## Finding the biaxial strain in the (110) plane that gives AlRu (CsCl type) a target Fermi velocity

You vary the biaxial strain in the (110) plane for AlRu (CsCl type) until its Fermi velocity comes to 5.876 ×10⁵ m/s within 0.010 ×10⁵ m/s. The calculations run in VASP with r2SCAN. For this task, you pick your runs from -1.5, -0.75, 0, +0.75 and +1.5 % and from nothing else.

At 0 %, the first calculation yields 5.824 ×10⁵ m/s.

That is too low, and one run does not show which way to go, so the second run uses +0.75 %. It gives 5.748 ×10⁵ m/s.

The last two runs, joined by a straight line, suggest about −0.51 %. The closest available choice is −0.75 %, and it yields 5.875 ×10⁵ m/s.

This lies within the tolerance, so the search stops.